Goal for GaInSbN (P3m1): find the pressure at which its volume per atom reaches 20.466 Å³, within 0.030 Å³. We calculate this with rVV10 in the unnamed plane-wave code. The available settings are limited to 0, 0.5, 1 and 1.5 GPa, and the answer must be sought among these.

At 1 GPa the first run comes out at 20.678 Å³. 1.5 GPa is the next setting to try, since the current value is too high and pressure lowers the volume per atom. It comes out at 20.481 Å³. This falls within the tolerance of the target, and the search ends after two runs.